This search covers 14 crystals that contain silicon. The goal is a heat capacity at 300 K of 15.55 J/(K·mol of atoms), within 0.30 J/(K·mol of atoms). Candidates are calculated one at a time with r2SCAN in VASP.

We start from known values. The table shows the volume per atom of each candidate, taken from earlier calculations.

```
candidate	structure	volume per atom (Å³)
PtSi2	fluorite	15.962
Si3Ge	Fmm2	21.848
NiPt3Si8	Pm-3m	15.261
Co3IrSi4	R3	11.323
SiO2	Pa-3	7.316
SiC	wurtzite	10.329
SrSi2	P4_332	23.321
MnSi	CsCl type	10.587
Cu2HgSiSe4	I-42m	22.553
Si3SnO8	Cmmm	8.810
Si3SnO8	Pmmm	8.912
GeSiC2	P-4m2	11.102
Co3PtSi4	R3	11.482
HfRuSi	Pnma	15.710
```

For crystals that contain silicon, earlier results link two properties. A larger volume per atom mostly comes with a higher heat capacity at 300 K. We pick candidates with this in mind.

MnSi is calculated first. Its heat capacity at 300 K is 22.61 J/(K·mol of atoms). We are above the target. Next is SiO2, with a smaller volume per atom of 7.316 Å³. Its result is 14.13 J/(K·mol of atoms). A straight line through the last two results puts the target at a volume per atom of about 7.864 Å³. Of the remaining candidates, Si3SnO8 (Cmmm) comes nearest, with 8.810 Å³. It gives 15.39 J/(K·mol of atoms). The value agrees with 15.55 J/(K·mol of atoms) within the tolerance. So this crystal is the one we wanted.